This search covers 12 films that contain phosphorus. The target is an ionisation energy of 4.98 eV, with a tolerance of 0.03 eV, and I calculate the candidates singly with PBEsol in the unnamed code. Here are the known values of the mean nearest-neighbour distance for the candidates, taken from earlier calculations.

```json
[
  {"candidate": "Zn7Al7As2P5S7(11-20)", "crystal structure": "–", "film": "13 Å, As at the surface", "mean nearest-neighbour distance (Å)": 2.3070},
  {"candidate": "AlGa4As3P2(100)", "crystal structure": "I-4m2", "film": "3.9 Å", "mean nearest-neighbour distance (Å)": 2.3400},
  {"candidate": "AlGaIn2As3P(010)", "crystal structure": "Cm", "film": "8.2 Å", "mean nearest-neighbour distance (Å)": 2.4419},
  {"candidate": "GaAlP2(010)", "crystal structure": "Pmc2_1", "film": "20.0 Å", "mean nearest-neighbour distance (Å)": 2.3407},
  {"candidate": "Ba2CuP2S2O6(001)", "crystal structure": "–", "film": "13 Å, S at the surface", "mean nearest-neighbour distance (Å)": 1.8214},
  {"candidate": "AlIn4Sb2P3(010)", "crystal structure": "R3m", "film": "4.3 Å", "mean nearest-neighbour distance (Å)": 2.4996},
  {"candidate": "Ga3As2P(11-20)", "crystal structure": "P3m1", "film": "3.9 Å", "mean nearest-neighbour distance (Å)": 2.3462},
  {"candidate": "GaInAsP(010)", "crystal structure": "Cm", "film": "6.1 Å", "mean nearest-neighbour distance (Å)": 2.4293},
  {"candidate": "In6SbAs3P2(10-10)", "crystal structure": "P31m", "film": "12.9 Å", "mean nearest-neighbour distance (Å)": 2.5792},
  {"candidate": "In5As3P2(11-20)", "crystal structure": "R3m", "film": "6.4 Å", "mean nearest-neighbour distance (Å)": 2.5714},
  {"candidate": "Ga3InSb2AsP(010)", "crystal structure": "Cm", "film": "6.3 Å", "mean nearest-neighbour distance (Å)": 2.4726},
  {"candidate": "Al2InAsP2(11-20)", "crystal structure": "P3m1", "film": "6.0 Å", "mean nearest-neighbour distance (Å)": 2.3871}
]
```

Among films that contain phosphorus, earlier results show that a larger mean nearest-neighbour distance mostly goes with a lower ionisation energy. I let this guide which candidate to try. First I calculated Zn7Al7As2P5S7(11-20), and the ionisation energy is 5.77 eV. Since the result is too high, I moved to In6SbAs3P2(10-10), whose mean nearest-neighbour distance is larger at 2.5792 Å. The result is 5.00 eV. This crystal is the one that matches the target of 4.98 eV, so the search is complete.